At which volume per atom does Be (diamond) have a pressure of 0.8 GPa? Tolerance 0.4 GPa. Runs use RPBE in VASP. The available settings are 13.284, 13.888, 14.492, 15.096, 15.7 and 16.304 Å³. Nothing in between can be run.

Run 1, at 13.284 Å³, gives 6.6 GPa. So far the value is too high. We know that a smaller volume means a higher pressure. That points to 14.492 Å³, which gives 1.8 GPa.

Step helped, but too small. Continued to 15.096 Å³. Value: 0.0 GPa. The search ends here. The results for 14.492 Å³ and 15.096 Å³ bracket 0.8 GPa, but both miss the tolerance. 15.096 Å³ comes closest with 0.0 GPa. A line through the two results hits 0.8 GPa near 14.83 Å³.

The runs above, listed in order:

| volume per atom (Å³) | pressure (GPa) |
|---|---|
| 13.284 | 6.6 |
| 14.492 | 1.8 |
| 15.096 | 0.0 |